Picking a crystal by ionisation energy from among films that contain indium

Our goal is to find, among 10 films that contain indium, a crystal with an ionisation energy of 4.968 eV, to within 0.040 eV. The ionisation energy is calculated with PBEsol in VASP 6.6.1, one candidate at a time. These calculations use structures that were relaxed with a different method, LDA.

The table below lists the band gap for each candidate, taken from earlier calculations.

```json
[
  {"candidate": "ScIn3Te4(100)", "crystal structure": "I-42m", "film": "8.3 Å", "band gap (eV)": 0.59},
  {"candidate": "InGaZnO4(11-20)", "crystal structure": "R3m", "film": "8.2 Å", "band gap (eV)": 1.47},
  {"candidate": "In3As2P(100)", "crystal structure": "C2", "film": "18.9 Å", "band gap (eV)": 0.59},
  {"candidate": "AlInSbAs(11-20)", "crystal structure": "P3m1", "film": "4.3 Å", "band gap (eV)": 1.55},
  {"candidate": "Ga2InAs3(100)", "crystal structure": "Imm2", "film": "6.1 Å", "band gap (eV)": 0.20},
  {"candidate": "AlGaInAs3(11-20)", "crystal structure": "P3m1", "film": "8.1 Å", "band gap (eV)": 1.02},
  {"candidate": "GaInN2(11-20)", "crystal structure": "P3m1", "film": "8.3 Å", "band gap (eV)": 0.80},
  {"candidate": "ScInCdO4(11-20)", "crystal structure": "R3m", "film": "8.5 Å", "band gap (eV)": 1.64},
  {"candidate": "ScInO3(10-11)", "crystal structure": "R-3", "film": "13.2 Å", "band gap (eV)": 2.43},
  {"candidate": "AlIn3As4(010)", "crystal structure": "Cm", "film": "10.5 Å", "band gap (eV)": 0.75}
]
```

Earlier results give a useful rule for films that contain indium: where the band gap is larger, the ionisation energy is mostly higher as well. We let this guide the choice. The first candidate is ScInO3(10-11), which gives 6.099 eV. Too high. ScIn3Te4(100), whose band gap is 0.59 eV, is smaller in band gap and gives 5.039 eV. The result exceeds the target, so a smaller band gap is needed. Ga2InAs3(100) has 0.20 eV and gives 4.958 eV. This is the crystal we were looking for, so the search ends here.